The aim was to identify the biaxial strain in the (110) plane at which Fe6CoPt (P4/mmm) has a density of 10.271 g/cm³, within 0.020 g/cm³. To this end, PBEsol calculations were carried out with VASP 6.6.1. The available settings are restricted to -3, -1.5, 0, +1.5 and +3 %.

At 0 %, a value of 10.389 g/cm³ was obtained. The value obtained so far was too high. Since stretching a crystal usually lowers its density, the search moved to +1.5 %, which gave 10.265 g/cm³. This result agrees with the target within the tolerance, so that no further runs were required. Interpolation between the runs places a value of exactly 10.271 g/cm³ at about +1.43 %.